Using PBE in the unnamed code, the static permittivity is calculated for one candidate after another, in order to find which of 9 crystals of space group R3m reaches 43.22 within 1.00. The values of band gap from earlier calculations are collected in the following table.

| candidate | band gap (eV) |
|---|---|
| NbCu3SeS3 | 1.557 |
| YSc2GaN4 | 0.564 |
| SiGe4SnN8 | 1.397 |
| NaLiBrCl | 4.481 |
| Sc3AlInN5 | 0.927 |
| MgBe3Te2S2 | 1.755 |
| ZnBe3Se3S | 2.643 |
| Sc3AlGaN5 | 0.753 |
| Be3CdTe2S2 | 1.380 |

Among crystals of space group R3m, the static permittivity has in earlier results mostly fallen as the band gap rises, and the search is guided accordingly.

The first candidate is SiGe4SnN8, whose static permittivity comes out as 17.67. The value is too low. Taking YSc2GaN4 next, whose band gap is 0.564 eV and thus smaller, gives 59.03. The last two results suggest, by a linear estimate, a band gap of about 0.882 eV. Sc3AlInN5 is closest among those left, at 0.927 eV. It yields 43.22. This crystal therefore satisfies the condition, and the search ends after three runs.